Goal: the share of Ga replaced by Gd at which Ga2O3 (C2/m) has a net spin moment per atom of 2.81 μB, within 0.10 μB. Calculations with HSE06 in the unnamed plane-wave code. Only 25, 50, 75 and 100 % are available as settings.

Beginning at 75 %: 2.10 μB. Below target, direction unknown. Second run at 25 %: 0.70 μB.

The last step moved away from the target, so 100 %, on the other side, is tried. It gives 2.80 μB. That meets the target of 2.81 μB within tolerance after three runs. Search complete.